Crystals that contain rhodium: selection of a candidate by density of states near the Fermi level

This search examines 12 crystals that contain rhodium for a density of states near the Fermi level of 0.99 states/eV per atom, with a tolerance of 0.05 states/eV per atom. Each candidate is calculated individually with PBEsol, using FLEUR MaX-R8.1. All structures were first relaxed using r2SCAN, and the present calculations were performed on these relaxed structures.

For all candidates, the mean atomic mass is available in advance, as shown below.

| candidate | structure | mean atomic mass (u) |
|---|---|---|
| LiGa2Rh | Heusler | 62.32 |
| NbCo2Rh | P4/mmm | 78.42 |
| RhPb2 | I4/mcm | 172.44 |
| CrRh3 | Cu3Au type | 90.18 |
| Pt2Rh | I4/mmm | 164.36 |
| RhRu | WC type | 101.99 |
| AlCuRh2 | P4/mmm | 74.09 |
| NbAlRhRu | P4mm | 80.97 |
| AuRh3 | Cmmm | 126.43 |
| SrRhGe3 | I4mm | 81.68 |
| Al2Rh | P4/mmm | 52.29 |
| PtRh2Mo | Pmm2 | 124.21 |

Among crystals that contain rhodium, a higher mean atomic mass has in earlier results mostly gone with a higher density of states near the Fermi level, and the selection is guided accordingly.

1. The first candidate is SrRhGe3, with a calculated density of states near the Fermi level of 0.36 states/eV per atom.
2. This is too low, so a crystal with a higher mean atomic mass is taken next. The choice is AuRh3, with a mean atomic mass of 126.43 u, and it gives 1.70 states/eV per atom.
3. The last two results, joined by a straight line, point to a mean atomic mass of about 102.72 u. Calculation for the nearest remaining candidate, RhRu with 101.99 u, returns 1.10 states/eV per atom.
4. A linear estimate from the last two results places the target near a mean atomic mass of 97.51 u. The nearest remaining candidate is CrRh3, with 90.18 u, which yields 0.97 states/eV per atom.

It is thus the crystal that was sought, and the search ends here.